Using SevenNet-0 in SevenNet 0.13.0, I vary the pressure until the lattice parameter a of W3MoSi8 (C2/m) is 12.4500 Å to within 0.0070 Å. My runs have to be done at one of 0, 2, 4 and 8 GPa.

I started at 0 GPa and got 12.4855 Å.
The current value is too high, and pressure usually shortens the lattice parameters. That points me to 4 GPa, which came out at 12.4139 Å.
By a straight line through the last two results, the target lies at about 2.0 GPa. I ran the nearest setting, 2 GPa, and got 12.4489 Å.
This is within tolerance, so the search ends after three runs.